We search for the strain along [0001] under uniaxial stress that brings the volume per atom of TaCrWC (P-3m1) to 12.486 Å³ within 0.020 Å³, using LDA in Quantum ESPRESSO. We can run calculations only at -2.4, -1.2, 0, +1.2 and +2.4 %.

Starting at 0 %, the result is 12.564 Å³. The current result is too high, and stretching a crystal usually gives it more volume. The search therefore tries -2.4 % next and obtains 12.417 Å³. The straight line through the two latest runs hits the target at about -1.3 %. We take -1.2 %, the nearest setting, and obtain 12.488 Å³. That result meets the tolerance, and the search ends after three runs.